To find the pressure at which Co8SiGe3 (Imm2) has a lattice parameter b of 9.70 Å (within 0.01 Å), I ran PBEsol calculations in VASP 6.6.1. The set of possible settings is fixed: 0, 4, 8 and 16 GPa.

Starting at 0 GPa, the result is 9.81 Å. So far the value is too high. The next setting follows from the fact that pressure usually shortens the lattice parameters, which points to 4 GPa. Its result is 9.75 Å. A linear estimate from the last two points puts the target near 7.3 GPa. The closest setting that can be run is 8 GPa, and it gives 9.69 Å. That meets the target within the tolerance, and the search ends there.